**Selection among films that contain zinc by ionisation energy**

Objective: identify which of 14 films that contain zinc has an ionisation energy of 5.940 eV, within 0.040 eV. The ionisation energy is calculated with PBEsol in VASP, one candidate at a time. For each candidate, band gap is already available from earlier calculations:

| candidate | crystal structure | film | band gap (eV) |
|---|---|---|---|
| Ta2ZnO6(001) | C2 | 5.8 Å | 3.83 |
| Zn3Te2Se(100) | Imm2 | 4.2 Å | 2.42 |
| Zn2TeSe(110) | – | 8 Å, Te at the surface | 1.65 |
| ZnCd2HgO4(11-20) | P3m1 | 6.9 Å | 0.79 |
| Zn3Cd2Te2S3(11-20) | R3m | 4.1 Å | 2.51 |
| Zn3BeSeS3(11-20) | P3m1 | 5.6 Å | 2.62 |
| MgZnS2(11-20) | R3m | 7.8 Å | 2.83 |
| ZnS(10-10) | wurtzite | 6.6 Å | 2.38 |
| MgZnSeS(11-20) | P3m1 | 6.0 Å | 2.71 |
| Mg3ZnCd2Te6(010) | Cm | 6.8 Å | 1.88 |
| ZnCdHgSe3(11-20) | P3m1 | 4.2 Å | 1.72 |
| BaZn2As2(101) | I4/mmm | 3.9 Å | 0.60 |
| ZnCd2SeS2(100) | Imm2 | 4.1 Å | 2.19 |
| ZnCd2Te3(010) | Imm2 | 20.2 Å | 1.11 |

The choice of candidate follows a trend seen in earlier results for films that contain zinc. There, a larger band gap mostly comes with a higher ionisation energy.

1. First run: Zn3BeSeS3(11-20), giving 6.109 eV.
2. The last value is too high. Moving to a smaller band gap, the next candidate is ZnS(10-10), with 2.38 eV. It gives 5.956 eV.

This crystal is the one sought. The search is complete.